The question is at which thickness of a film with (101) faces the density of states near the Fermi level of Hf2Ge (I4/mcm) reaches 1.1 states/eV per atom, within 0.1 states/eV per atom. Calculations with PBEsol in GPAW 26.7.0 are used to answer it. No settings other than 4.1, 6.2, 8.2 and 10.3 Å can be run.

At 6.2 Å, the first calculation gives 0.9 states/eV per atom. This value is too low. One run does not show which way to move, so a second run is made at 8.2 Å. It gives 0.7 states/eV per atom.

The direction of the last step was wrong. The search turns to 4.1 Å, which yields 1.1 states/eV per atom. The target of 1.1 states/eV per atom is thus met within the tolerance. The search ends after three runs.